I look for the pressure at which the volume per atom of K2TeOF4 (Cmcm) comes to 15.33 Å³, within 0.10 Å³, using PBEsol in VASP 6.6.1. I can give results for 0, 1.5, 3 and 4.5 GPa only, since these are the settings at which runs are possible.

At 3 GPa, the first result is 15.89 Å³. The value so far is too high. Since pressure lowers the volume per atom, I moved to 4.5 GPa, which gave 15.32 Å³. With this, the search is done. The result is within the tolerance, and it took two runs. Between the runs, interpolation gives about 4.47 GPa for exactly 15.33 Å³.